## Finding the share of Hf replaced by Zr that gives Hf3Se2S4 (C2/m) the volume per atom we want

For Hf3Se2S4 (C2/m), we look for the share of Hf replaced by Zr that brings the volume per atom to 22.73 Å³, within 0.01 Å³. Each run uses PET-OMat-S+D3(BJ) in UPET. We can only run calculations at 0, 33.3, 66.7 and 100 %, so those are the settings we have to work with.

At 33.3 %, our first calculation gives 22.62 Å³.
That is too low, and one run doesn't tell us which way to go, so we try 100 % next, which gives 22.73 Å³.
That is within the tolerance, so we stop here after two runs.